### Adjusting biaxial strain in the (010) plane to reach a chosen volume per atom in Ag4TeO5 (P-1)

I wanted to find the biaxial strain in the (010) plane at which the volume per atom of Ag4TeO5 (P-1) reaches 14.084 Å³, within 0.020 Å³, using PBEsol calculations in VASP. The available settings are limited to -1, 0, +1 and +2 %, and I have no runs at any other value.

Starting point: 0 %, result 13.839 Å³. The value so far is too low. Since stretching a crystal usually gives it more volume, I moved to +1 %, which gave 13.951 Å³. The linear estimate from the two latest runs is +2.2 %. Taking the nearest setting, +2 %, I obtained 14.073 Å³. The result lies within the tolerance of the target, so no further runs are needed.